The question is at which biaxial strain in the (001) plane the mean nearest-neighbour distance of Li6WSiTe8 (P-42m) comes to 2.6047 Å, within 0.0007 Å. The runs use PET-MAD-S 1.6 in UPET 0.3.1. Only the settings -1.6, -0.8, 0, +0.8 and +1.6 % can be computed.

Run 1 is at 0 %. It gives 2.6109 Å.

Result so far: too high. From physics, stretching a crystal usually moves its atoms apart. The search therefore continues with -1.6 %, which gives 2.6045 Å.

This is within the tolerance. The search ends.